# Finding the biaxial strain in the (0001) plane at which CdS (wurtzite) reaches a given strain normal to the plane

In this exercise, the biaxial strain in the (0001) plane is varied until the strain normal to the plane of CdS (wurtzite) equals 0.62 % within 0.10 %. The values are calculated with PBE using Quantum ESPRESSO 7.5. Only the settings -1.5, -0.75, +0.75 and +1.5 % may be used for runs. Intermediate values are not accessible.

A first calculation at -1.5 % gives a value of 1.29 %. We know from physics that a crystal that is stretched in a plane usually gets thinner across it. With the present value too high, the appropriate next setting is +0.75 %, and the calculation there gives -0.67 %. A linear estimate from the last two results places the target near -0.73 %. We therefore run at -0.75 %, the nearest setting available, and obtain 0.66 %. This lies within the tolerance of the target, and the search ends here after three runs.